The question here: at what pressure does the change in volume per atom of SrF2 (fluorite) reach -16.72 %, within 0.50 %? We answer it with PBEsol calculations in GPAW 26.7.0. In this set of calculations, runs are possible at 5, 10, 15 and 20 GPa and nowhere in between.

At 15 GPa, the first result is -13.53 %.

The value is too high, and one run alone does not show the direction, so we add a run at 5 GPa. Result: -5.75 %.

The last two runs, joined by a straight line, point to roughly 19.1 GPa. We take 20 GPa, the nearest option, which gives -16.40 %.

This is within the tolerance, and no further runs are needed.